Finding the pressure that gives SiO2 (rutile) the mean nearest-neighbour distance I want

To find the pressure at which SiO2 (rutile) has a mean nearest-neighbour distance of 1.7731 Å (within 0.0007 Å), I ran a series of PBE calculations with Quantum ESPRESSO 7.5. Keep in mind that the available settings are limited to 0, 3, 6, 9 and 12 GPa.

Starting at 0 GPa, the calculation yields 1.7744 Å. Because pressure usually brings the atoms closer together, a result that is too high points toward 6 GPa. Running that setting gives 1.7676 Å. With the target bracketed by 0 GPa and 6 GPa, a run at 3 GPa between them comes out at 1.7711 Å. No available setting hits the target. The neighbouring settings 0 GPa and 3 GPa bracket 1.7731 Å, yet both miss it by more than the tolerance, with 0 GPa coming closest at 1.7744 Å. Interpolating linearly between them puts the target at roughly 1.2 GPa.